### Tuning the lattice parameter c of MgSn3O4 (P4mm) by varying the pressure

This section finds the pressure that gives MgSn3O4 (P4mm) a lattice parameter c of 8.395 Å, within 0.060 Å. All runs used PBE+D3(BJ) as implemented in VASP 6.6.1. Only 0, 2, 4, 6 and 8 GPa are available as settings for the runs.

A first calculation at 0 GPa yields 9.223 Å. The current result is too high. Because pressure usually shortens the lattice parameters, the search moved to 2 GPa, which gave 8.730 Å.

A straight line through the last two runs points to about 3.4 GPa. The run at 4 GPa, the nearest setting, gives 8.426 Å. The search stops here, since the result matches 8.395 Å within the tolerance.